### Matching a set transverse speed of sound within crystals that contain nickel

The target is a transverse speed of sound of 2.63 km/s, with a tolerance of 0.05 km/s, among 14 crystals that contain nickel. Each candidate is calculated in turn with MACE-MPA-0 in MACE.

Earlier calculations give the mean nearest-neighbour distance for every candidate, as listed here.

| candidate | structure | mean nearest-neighbour distance (Å) |
|---|---|---|
| ScNiBi | half-Heusler | 2.712 |
| V2CoNiSi8 | C2/m | 2.326 |
| FeNiB | Amm2 | 2.132 |
| Fe2Ni3Pt3 | P4mm | 2.568 |
| CoNi3Si3Ge | Pm | 2.295 |
| CoNiPdPt | P2/m | 2.645 |
| Ni6SiGeSn | P-6 | 2.334 |
| MgNi3C | Pm-3m | 2.063 |
| NbVNi6 | C2/m | 2.532 |
| FeNi2Pt | Pmm2 | 2.548 |
| TiNi3Si3Ge | Pm | 2.370 |
| V7Ni | I4/mmm | 2.543 |
| Co2NiRuSi8 | R3m | 2.330 |
| Co2Ni9Pt | P4/mmm | 2.490 |

Among crystals that contain nickel, a larger mean nearest-neighbour distance has mostly gone with a lower transverse speed of sound in earlier results, and the search uses this as a guide.

The search begins with FeNi2Pt, which gives 2.81 km/s. With the result too high, CoNiPdPt follows, having a larger mean nearest-neighbour distance of 2.645 Å. It gives 2.61 km/s. Here the search is complete. This is the crystal that matches 2.63 km/s.